Our task is to find the shear strain between [001] and [110] for which the minimum optical phonon frequency of MoSO (half-Heusler) comes to 229.8 cm⁻¹, allowing a deviation of 1.0 cm⁻¹. The calculations are done with PBE in VASP. The calculations can only be run at the following settings: 0, +1.8, +3.6 and +5.4 %.

A first run at +1.8 % returns 237.2 cm⁻¹.

That is higher than we want. One run alone does not show which way the setting should change, so a second run follows at +5.4 %, giving 222.6 cm⁻¹.

A linear estimate from the last two runs puts the target at roughly +3.6 %. The nearest setting available is +3.6 %, and the run there yields 229.3 cm⁻¹.

The value is within the tolerance, which completes the search after three runs.